Which of 9 crystals that contain rubidium has a band gap of 4.9 eV, within 0.1 eV? The band gap is calculated for one candidate at a time with r2SCAN+D3(BJ) in VASP 6.6.1. The crystal structures had been relaxed beforehand with a different method, r2SCAN. We know the mean atomic mass of all candidates beforehand. It is given in the table.

| candidate | mean atomic mass (u) |
|---|---|
| RbCuAgBr4 (P4/nmm) | 82 |
| RbBSe3 (P2_1/c) | 67 |
| RbHgCO3F (P-6m2) | 52 |
| RbCuAgBr4 (I-4m2) | 82 |
| Rb3K3Bi2 (P-6m2) | 99 |
| Rb2SnBr6 (Fm-3m) | 85 |
| RbZnCO3F (P-6m2) | 33 |
| RbCaCO3F (P-6m2) | 29 |
| RbCdCO3F (P-6m2) | 40 |

Among crystals that contain rubidium, a higher mean atomic mass has in earlier results mostly gone together with a smaller band gap. The search draws on this tendency.

Starting with RbCuAgBr4 (P4/nmm), we obtain 0.0 eV. Too low a result points to a crystal with a lower mean atomic mass. The choice is RbCaCO3F, with 29 u. It yields 5.0 eV. This value is close enough to the target of 4.9 eV. The search among the crystals ends here.